This section searches for the biaxial strain in the (001) plane that brings the maximum zone-centre phonon frequency without LO shift of SnP (I4mm) to 242.52 cm⁻¹, to within 0.90 cm⁻¹, using PBE calculations in VASP 6.6.1. Only the settings -3, -2, -1 and 0 % are available for runs.

The result of the first run, at 0 %, is 229.78 cm⁻¹. The search began at the edge of the available settings, where the result came out too low. This leaves one direction open, and the run with -2 % gives 242.96 cm⁻¹.

Since this falls within the tolerance, the search is complete after two runs. Between the runs, the value would equal 242.52 cm⁻¹ at roughly -1.93 %.